**Search for the biaxial strain in the (0001) plane that gives AgAu3O2 (R-3m) a target minimum optical phonon frequency**

At which biaxial strain in the (0001) plane does AgAu3O2 (R-3m) have a minimum optical phonon frequency of 64.38 cm⁻¹? A deviation of up to 0.60 cm⁻¹ is accepted. The search uses PBEsol calculations run in the unnamed code. Runs are possible only at the following settings: -1.5, -0.75, 0, +0.75 and +1.5 %.

A first run at 0 % gives 61.46 cm⁻¹. This value is too low. One run does not show which way to go. A second run is therefore made at -0.75 %. It gives 64.01 cm⁻¹. The target of 64.38 cm⁻¹ is met within the tolerance. The search stops here.